For AuBi (NiAs type), the share of Bi replaced by In is sought at which the volume per atom comes to 23.962 Å³, with a tolerance of 0.100 Å³. The runs are PET-OMat-S calculations performed in UPET 0.3.1. The available runs are restricted to 0, 16.7, 50, 83.3 and 100 %, and no intermediate settings can be computed.

Starting at 0 %, the calculation returns 26.270 Å³. The search began at an extreme of the available settings. The value obtained there was too high, which leaves only settings on one side. Of these, 16.7 % is taken next and gives 25.858 Å³. A linear estimate from the last two runs gives about 94 %. Since 100 % is the nearest available setting, it is used next, yielding 23.561 Å³. A straight line through the last two runs reaches the target at about 85 %. The nearest available setting, 83.3 %, gives 23.901 Å³. With this result inside the tolerance, the search ends.